## Finding the strain along [010] under uniaxial stress that gives HfTiIr2Si4 (Pm) a chosen volume per atom

The question now is at which strain along [010] under uniaxial stress the volume per atom of HfTiIr2Si4 (Pm) reaches 14.684 Å³, to within 0.010 Å³. I answer it with r2SCAN calculations in the unnamed plane-wave code. I can only run the calculation at -3, -2, -1 and 0 %, so I will restrict the search to these settings.

To start, I take 0 % and get 14.711 Å³. The value so far is too high. Since stretching a crystal usually gives it more volume, I move to -1 %, which gives 14.652 Å³. I cannot reach 14.684 Å³ with the settings available. The neighbours -1 % and 0 % bracket it without either being within the tolerance. My best choice is 0 %, with 14.711 Å³, and a straight line between the two results suggests about -0.5 %.